## Mean nearest-neighbour distance of WMoO5 (Amm2) as a function of biaxial strain in the (001) plane

For WMoO5 (Amm2), the biaxial strain in the (001) plane is sought that gives a mean nearest-neighbour distance of 1.9141 Å, with a tolerance of 0.0020 Å. All runs use LDA in SIESTA. The protocol allows calculations at 0, +1.2, +2.4 and +3.6 % and at no intermediate or further settings.

First setting: 0 %. Result: 1.8839 Å. The current result is too low. It is known that stretching a crystal usually moves its atoms apart, so the search moves to +2.4 %, where the value is 1.9043 Å. On a linear estimate the target lies at about +3.6 %. Of the settings available, +3.6 % is nearest. It gives 1.9142 Å. This is within the tolerance, and the search ends.